Problem: determine the strain along [0001] under uniaxial stress that gives InAlSb2 (R3m) a volume per atom of 33.28 Å³ ± 0.03 Å³. Method: PBE, as run in CP2K. The setting can take only the values -3, -2, -1 and 0 %, and each run uses one of these.

At 0 %, the starting point, the result is 33.45 Å³. The current value is too high, and stretching a crystal usually gives it more volume. Accordingly, −1 % is chosen next. It gives 33.26 Å³. The target is reached within the tolerance after two runs, and the search ends here. Interpolation between the calculated points puts exactly 33.28 Å³ near −0.89 %.